# Finding the thickness of a film with (11-20) faces that gives GaAlP2 (P3m1) a chosen ionisation energy

The aim is to find the thickness of a film with (11-20) faces at which GaAlP2 (P3m1) has an ionisation energy of 5.72 eV, within 0.01 eV. The runs use LDA in GPAW with local orbitals. Before the calculations, all structures were relaxed with PBE. Calculations are available only at 3.9, 5.8, 7.8 and 9.7 Å.

At 3.9 Å, the first result is 5.91 eV. A result that is too high at an extreme setting leaves settings on one side only. The search therefore continued with 5.8 Å. This run gave 5.83 eV.

The step went in the right direction but fell short. At 7.8 Å, further along, the value is 5.80 eV. The last step went the right way but not far enough. The next run is at 9.7 Å, further on. It gives 5.72 eV. The search ends at 9.7 Å. The value there is 5.72 eV, which meets the target.